Target: a volume per atom of 15.712 Å³ for SiGeO4 (P2_1), within 0.010 Å³. Variable: strain along [100] under uniaxial stress. Method: PBEsol in VASP. The available settings are restricted to 0, +0.5, +1 and +1.5 %.

At 0 %, the first calculation yields 15.630 Å³.

So far the result is too low. It is known that stretching a crystal usually gives it more volume. The next setting is therefore +1 %, and it yields 15.799 Å³.

Fitting a straight line to the last two results puts the target near +0.49 %. The run is made at +0.5 %, the nearest available setting, and gives 15.707 Å³.

This is within the tolerance of the target, and the search stops after three runs.